My aim in this section is to find the pressure at which Hf3TiB4 (Cmmm) attains a lattice parameter b of 9.47 Å, to within 0.01 Å. The calculations were done with SevenNet-l3i5, using SevenNet 0.13.0. Calculations are available only at the following settings: 0, 3, 6, 9 and 12 GPa.

The run at 0 GPa, with which I began, gives 9.52 Å. The value so far is too high. Since pressure usually shortens the lattice parameters, I move to 6 GPa, which gives 9.42 Å. A linear estimate from the last two results places the target near 3.0 GPa. I therefore ran at 3 GPa, the closest setting available, which gives 9.47 Å. With this result inside the tolerance, no further runs are needed. The search took three runs.

The following table gathers the runs described above in the order in which they were made.

```
pressure (GPa)	b (Å)
0	9.52
6	9.42
3	9.47
```